Among 9 crystals that contain cadmium, I looked for a transverse speed of sound of 2.56 km/s to within 0.03 km/s, calculating one candidate at a time with SevenNet-0 in SevenNet.

The table gives the mean atomic mass of each candidate, which I knew beforehand:

| candidate | mean atomic mass (u) |
|---|---|
| MgZnCd4O6 (Cm) | 53 |
| CdCoSn2O6 (R3) | 50 |
| MgZnCd2Se4 (R3m) | 79 |
| CsCdCl3 (cubic perovskite) | 70 |
| Cd2SiGeP4 (I-4) | 56 |
| CdSi2SnO6 (C2/c) | 38 |
| Mg3CdH8 (Cmmm) | 16 |
| CaCdH2Cl2O2 (P3m1) | 32 |
| MnCdSe2 (I-42d) | 81 |

Earlier results offer a useful hint for crystals that contain cadmium. Those with a higher mean atomic mass mostly have a lower transverse speed of sound, so I chose with that in mind. The first candidate is CsCdCl3, and its transverse speed of sound comes out as 1.78 km/s. The result is below the target, so I picked CaCdH2Cl2O2, whose mean atomic mass is lower at 32 u. It gives 1.87 km/s. The value is too low, so the next candidate has a lower mean atomic mass: Mg3CdH8, at 16 u, giving 2.58 km/s. This crystal fits the target of 2.56 km/s, and I stopped there after three runs.